# Screening of films that contain silicon for ionisation energy

Among 14 films that contain silicon, a crystal with an ionisation energy of 4.38 eV within 0.10 eV is sought. The ionisation energy is obtained for one candidate after another from PBEsol calculations in VASP. The calculations were performed on structures that had been relaxed beforehand with PBE. Earlier calculations provide the band gap for each candidate. These values are given in the following table.

| candidate | crystal structure | film | band gap (eV) |
|---|---|---|---|
| Mg6SiGeSn(100) | Imm2 | 9.2 Å | 0.4 |
| Si7Ge(010) | Cmm2 | 14.2 Å, H-capped | 0.4 |
| Si2Sn(010) | Imm2 | 6.2 Å, H-capped | 1.0 |
| SnSiO4(010) | – | 10 Å, O at the surface | 1.2 |
| SiO2(0001) | P3_221 | 7.3 Å | 3.4 |
| SiGeSn(010) | Cm | 8.4 Å, H-capped | 1.1 |
| LiSiNO(100) | Pca2_1 | 5.2 Å | 3.4 |
| SiGe3Sn2(010) | Cm | 4.3 Å, H-capped | 1.6 |
| Si3C(11-20) | P3m1 | 6.8 Å | 0.2 |
| SiGe5(11-20) | P3m1 | 8.1 Å, H-capped | 1.0 |
| Si2GeSn(11-20) | R3m | 6.2 Å, H-capped | 1.3 |
| SiC(10-10) | wurtzite | 8.0 Å, H-capped | 2.8 |
| Ga2SiTe(11-20) | P3m1 | 8.3 Å | 0.9 |
| TiSiC2(11-20) | P6_3mc | 8.0 Å | 0.9 |

The selection relies on a trend seen in earlier results for films that contain silicon: those with a larger band gap mostly have a higher ionisation energy. The search begins with Si2GeSn(11-20). Its ionisation energy is calculated as 4.76 eV. The result lies above the target, so Si2Sn(010) is taken next because of its smaller band gap of 1.0 eV. It gives 4.81 eV. The value for Si2Sn(010) departs from the target in the direction opposite to that expected. Factors other than the band gap are therefore involved. The search is continued. With the result too high, a candidate with a smaller band gap is selected, namely Si7Ge(010) at 0.4 eV. It yields 4.43 eV. This is the crystal in question, and no further candidates are examined.